For Hf6TeSeS10 (single layer), the biaxial strain in its plane is varied until the electron affinity comes within 0.01 eV of 4.76 eV, with each setting calculated in VASP at the HSE06 level. The geometries are those obtained from an earlier relaxation with PBE. Runs are possible at the following settings only: 0, +1, +2 and +3 %.

Starting at +2 %, the first result is 4.72 eV. The value obtained so far lies below the target. To determine the direction in which to proceed, a run at 0 % is added, and 4.80 eV is obtained. A straight line through the last two runs reaches the target at about +1.0 %. The nearest available setting, +1 %, is used next and gives 4.76 eV. The target is thereby met within the tolerance, so no further runs are made.